Task: among 14 crystals that contain hafnium, find one with a minimum direct gap of 1.7 eV, within 0.1 eV. Each candidate is calculated separately with r2SCAN in GPAW 26.7.0. Before these calculations, the structures had been relaxed with another method, PBEsol.

The mean atomic mass of each candidate is already known and is listed below:

```
candidate	structure	mean atomic mass (u)
NaHf2BiO6	P4/mmm	68.5
HfWO5	I4mm	63.2
HfPbO3	P4mm	86.7
HfTiO4	P2_1/m	48.4
CaHfO2F2	R3m	48.1
BaHfSO2	P4/mmm	76.0
Zr2HfTiO8	I-42m	44.7
ZrHfO4	P-4m2	55.6
BaSrHf2O6	P4/mmm	67.8
ZrHfO4	P2_1/m	55.6
Sr2HfTiO6	P4/m	49.8
HfAg4Se2S2	P-42_1m	92.4
RbHfCu3Se4	P-43m	85.6
HfSiO4	I4_1/amd	45.1
```

The choice is guided by earlier results for crystals that contain hafnium, where a smaller minimum direct gap is mostly found together with a higher mean atomic mass. The search begins with NaHf2BiO6, whose minimum direct gap is 3.1 eV. Too high. A higher mean atomic mass is needed, so RbHfCu3Se4 (85.6 u) is next, giving 1.7 eV. That is within the tolerance, so this crystal is the answer, found after two runs.